## Finding the biaxial strain in the (0001) plane for a target band gap in CdS (wurtzite)

This search concerns CdS (wurtzite) and its band gap. The target is 1.36 eV, with a tolerance of 0.01 eV. The setting to vary is the biaxial strain in the (0001) plane, and the runs use PBEsol+D3 in SIESTA. Calculations are available only at 0, +1.5, +3 and +4.5 %.

The search starts at +4.5 %. The result is 1.15 eV.

The first run was made at a setting at one end of the range, and its value was too low, so only settings on one side remain. The next run therefore uses +1.5 %, which gives 1.30 eV.

Drawing a straight line through the last two results gives about +0.3 % for the target. The nearest setting available is 0 %. It yields 1.36 eV.

This is within the tolerance of the target. The search stops here.

Here is the complete list of runs described above. They appear in the order in which they were carried out.

```
strain (%)  band gap (eV)
4.5                  1.15
1.5                  1.30
0                    1.36
```